## A search among vanadium-doped crystals that contain tellurium for a given gap between filled and empty levels

We searched among 9 vanadium-doped crystals that contain tellurium for one with a gap between filled and empty levels of 0.63 eV, within 0.03 eV, calculating the gap between filled and empty levels with r2SCAN in the unnamed code for one candidate at a time. Values of the change in volume per atom for all candidates are available from earlier calculations and are listed below.

| candidate | crystal structure | defect | change in volume (%) |
|---|---|---|---|
| CdCuAgSiTe4 | I-4 | V-doped, cell of 40 atoms | 0.282 |
| Mo3Te4 | R-3 | V-doped, cell of 28 atoms | -1.111 |
| Ni3TeO6 | R3 | V-doped, cell of 40 atoms | -2.227 |
| HgTe | P3_221 | V-doped, cell of 24 atoms | -2.767 |
| ZnAg2GeTe4 | I-4 | V-doped, cell of 32 atoms | -0.308 |
| Cd2TeSe | P-4m2 | V-doped, cell of 32 atoms | -0.881 |
| CdTe | P3_121 | V-doped, cell of 24 atoms | -2.901 |
| GeTe | R3m | V-doped, cell of 32 atoms | -1.136 |
| PbTe | rock salt | V-doped, cell of 32 atoms | -1.553 |

Earlier results for vanadium-doped crystals that contain tellurium link a larger change in volume per atom to a smaller gap between filled and empty levels in most cases, and this tendency served as a guide in choosing among them.

1. The search started with V-doped Cd2TeSe, whose gap between filled and empty levels comes out as 0.13 eV.
2. The value falls short of the target, and we therefore selected V-doped Ni3TeO6, whose change in volume per atom of -2.227 % is smaller. Its calculation gives 0.00 eV.
3. The result for V-doped Ni3TeO6 did not follow the expected trend and moved away from the target, a reminder that the change in volume per atom is not all that matters. The search went on from there. As the value lies below the target, the search continued with V-doped CdTe, which has a smaller change in volume per atom of -2.901 % and gives 0.79 eV.
4. A straight line through the last two results puts the target at a change in volume per atom of about -2.764 %. Of the candidates left, V-doped HgTe comes nearest, with -2.767 %. It gives 0.65 eV.

With agreement within the tolerance, this crystal is the one sought, found after four runs.